## Locating a target density for Zr3HfO8 (P4/mmm) by varying the pressure

We seek the pressure at which Zr3HfO8 (P4/mmm) attains a density of 7.50 g/cm³, within 0.01 g/cm³, using r2SCAN calculations in the unnamed plane-wave code. Calculations are, however, available only at 0, 1.5, 3, 4.5 and 6 GPa, so the answer must be drawn from these settings alone.

We begin at 0 GPa, which gives 7.34 g/cm³. Because pressure raises the density, a value that is too low indicates which side of the range to explore. The next run, at 3 GPa, yields 7.43 g/cm³. Drawing a straight line through the two most recent results, one expects the target at roughly 5.3 GPa. At 6 GPa, the nearest available setting, the value is 7.51 g/cm³. As this is within the tolerance of the target, the search is complete, having required three runs in all.